### Search for the pressure that gives SiC (Pnnm) a target density

The search concerns SiC (Pnnm): which pressure gives a density of 3.162 g/cm³, within 0.010 g/cm³? It is carried out with PBE+D3(BJ) in CP2K. Calculations are possible at 0, 4, 8, 12 and 16 GPa and at no other setting.

The first run is made at 0 GPa. Result: 3.103 g/cm³. The value so far is too low. Since pressure raises the density, 4 GPa was run next. It gave 3.162 g/cm³. This is within the tolerance of the target, and the search ends.